# Searching over the biaxial strain in the (001) plane for a target strain normal to the plane in Ti2N (I4_1/amd)

We wish to determine the biaxial strain in the (001) plane that brings the strain normal to the plane of Ti2N (I4_1/amd) to 0.88 %, to within 0.20 %. The calculations are made in the unnamed code with PBEsol. The calculations can be carried out only at the following settings: -3, -1.5, +1.5 and +3 %.

We begin at +3 % and obtain -1.86 %. The value so far is too low. We know that a crystal that is stretched in a plane usually gets thinner across it, so the next setting to try is -1.5 %. It gives 0.87 %. The result meets the target of 0.88 % within the tolerance, and no further runs are needed.